Find which of 11 crystals that contain aluminium has a mean nearest-neighbour distance within 0.03 Å of 1.87 Å. Each candidate is calculated in turn, using PET-MAD-S 1.6 in UPET 0.3.1. The mean atomic mass, already known for each candidate, is listed below.

\begin{tabular}{lrr}
\hline
candidate & structure & mean atomic mass (u) \\
\hline
AlGa4P5 & R3m & 46.07 \\
Al4SbP3 & R3m & 40.33 \\
AlGa2InSbAs3 & Pm & 78.47 \\
Al4GaInN6 & Cm & 31.38 \\
BaAl4PbTe8 & P422 & 105.23 \\
AlIn2As2N & Imm2 & 70.08 \\
AlGaIn2B2As6 & Cm & 66.46 \\
AlRu & CsCl type & 64.03 \\
Al5GaN6 & Cm & 24.06 \\
Al5GaP2N4 & P3m1 & 26.88 \\
AlGa3InAs5 & Imm2 & 72.56 \\
\hline
\end{tabular}

For crystals that contain aluminium, earlier results show the mean nearest-neighbour distance is mostly larger where the mean atomic mass is higher. That points the way.

We begin with AlGaIn2B2As6, which gives 2.25 Å.

The value is too high. Moving to a lower mean atomic mass, Al5GaP2N4 (26.88 u) gives 1.97 Å.

Too high. We therefore take Al5GaN6, whose mean atomic mass is lower (24.06 u), and obtain 1.89 Å.

This crystal therefore meets the requirement, which ends the search.